Among 9 crystals that contain manganese, one with a density of 5.703 g/cm³, within 0.200 g/cm³, is sought. Calculations with PBE in GPAW 26.7.0 are run one candidate at a time.

For each candidate, the known mean atomic mass is shown in the table.

| candidate | mean atomic mass (u) |
|---|---|
| Li6MnCl8 (Fm-3m) | 25 |
| MnNi6Pt (P4/mmm) | 75 |
| MnGaCo2 (Heusler) | 61 |
| MnFeCoNi (Amm2) | 57 |
| Ba3Mn4PbO12 (P-3m1) | 52 |
| MnAl (CsCl type) | 41 |
| MnF2 (rutile) | 31 |
| MgMnSn2H6 (Amm2) | 32 |
| MnFeNi4Pd2 (P-4m2) | 70 |

For crystals that contain manganese, earlier results link the mean atomic mass and the density. A higher mean atomic mass mostly means a higher density. The choice of candidates follows this rule.

MgMnSn2H6 is the first candidate. It gives 4.416 g/cm³. Too low. A crystal with a higher mean atomic mass is next. MnAl has 41 u and gives 5.311 g/cm³. This is under the target. Next is MnFeCoNi, with a higher mean atomic mass of 57 u. The result is 7.974 g/cm³. Since the value is too high, we move to a lower mean atomic mass. The candidate is Ba3Mn4PbO12 (52 u), which gives 6.568 g/cm³. The search is complete, and it found nothing. Following the search rule, the wanted crystal should have a mean atomic mass from 41 u to 52 u. Not one of the untried candidates lies in this span. Over four runs, the closest value was 5.311 g/cm³, for MnAl.